## On the share of In replaced by B required for a given entropy at 298 K of InAs (zinc blende)

For InAs (zinc blende), the share of In replaced by B is sought at which the entropy at 298 K equals 15.56 J/(K·mol of atoms) within a tolerance of 1.00 J/(K·mol of atoms). The calculations are done with PBEsol in Quantum ESPRESSO 7.5. Only the settings 0, 25, 50, 75 and 100 % are available for the runs.

A first run is made at 75 %. It gives 22.78 J/(K·mol of atoms). The value is too high, and with only one run the direction is undetermined. The second run, at 100 %, gives 15.75 J/(K·mol of atoms). This is within the tolerance, and the search ends here.